The band gap of ScAlIn4N6 (P3m1) is to be brought to 0.775 eV, within 0.010 eV. The required pressure is found by runs with PBEsol, done in the unnamed plane-wave code. The runs are limited to 0, 5, 10, 15 and 20 GPa.

A first run at 0 GPa gives 0.691 eV. Too low a value was returned by the first run. That run had been made at an extreme setting. For this reason the remaining candidates all lie on one side, and 10 GPa is taken next. The result is 0.850 eV. From a linear estimate, the target is expected near 5.3 GPa. So 5 GPa is used, as the closest setting. The result is 0.781 eV. This is within the tolerance, and the search ends.

All runs described above are listed below in the order in which they were made.

```
pressure (GPa)  band gap (eV)
0                       0.691
10                      0.850
5                       0.781
```